Finding the share of Zn replaced by Mg at which Zn4TeS3 (Amm2) reaches a target longitudinal speed of sound

We want a longitudinal speed of sound of 5.08 km/s for Zn4TeS3 (Amm2), within 0.02 km/s. The setting to change is the share of Zn replaced by Mg. All runs are MACE-MPA-0 calculations in MACE 0.3.16. The available settings are 25, 50, 75 and 100 %. Runs at any other setting are not possible.

The first setting is 25 %. It gives 4.60 km/s.

We started at an extreme setting. The value there is too low. This leaves settings on one side only. Next comes 75 %, with a result of 4.82 km/s.

We moved the right way but not far enough. At 100 % we get 5.09 km/s.

The result lies within the tolerance of the target value. We stop.

If we interpolate between the runs, we get 5.08 km/s exactly at about 99.1 %.